# Volume per atom of Cd3Sn5O8 (Cm) and the biaxial strain in the (001) plane required for a given value

This entry determines, by calculations with rVV10 in the unnamed plane-wave code, the biaxial strain in the (001) plane that brings the volume per atom of Cd3Sn5O8 (Cm) to 18.369 Å³ within 0.010 Å³. Only the settings -1.2, 0, +1.2 and +2.4 % may be used for the runs.

At 0 %, the starting point, the result is 18.393 Å³. The value so far is too high. Since stretching a crystal usually gives it more volume, the next setting is -1.2 %, which gives 18.328 Å³. No available setting meets the target. Settings -1.2 % and 0 % are adjacent and bracket 18.369 Å³, yet both miss it by more than the tolerance. The nearer result, 18.393 Å³, comes from 0 %, and a straight line between the two results crosses the target at roughly -0.4 %.